Which of the crystals of space group P3m1 reaches a target maximum zone-centre phonon frequency without LO shift

We search 12 crystals of space group P3m1 for one with a maximum zone-centre phonon frequency without LO shift of 338.1 cm⁻¹ within 10.0 cm⁻¹, calculating the maximum zone-centre phonon frequency without LO shift with PBE+D3(BJ) in GPAW for one candidate at a time.

We collect the volume per atom of the candidates, taken from earlier calculations, in the following table.

\begin{tabular}{lr}
\hline
candidate & volume per atom (Å³) \\
\hline
TiPBr & 20.75 \\
HfSnSe3S & 24.12 \\
In4Te2SeS & 31.03 \\
ZnHgSbI & 33.26 \\
GaBP2 & 15.82 \\
ZnCdAsI & 29.15 \\
Ga7InTe3Se5 & 27.20 \\
SiPbP2 & 25.39 \\
WMoSe2S2 & 18.48 \\
Cd2AsI & 33.02 \\
Zn2TeSe & 25.29 \\
GaInS2 & 23.73 \\
\hline
\end{tabular}

The choice follows a trend from earlier results for crystals of space group P3m1: those with a larger volume per atom mostly show a lower maximum zone-centre phonon frequency without LO shift.

A first calculation for WMoSe2S2 gives 437.7 cm⁻¹. The value exceeds the target, and we choose TiPBr, whose volume per atom is larger at 20.75 Å³. It gives 390.0 cm⁻¹. A linear estimate from the last two points suggests a volume per atom near 23.22 Å³. The closest remaining candidate is GaInS2, at 23.73 Å³, giving 331.1 cm⁻¹. This crystal meets the requirement, and no further candidates need checking.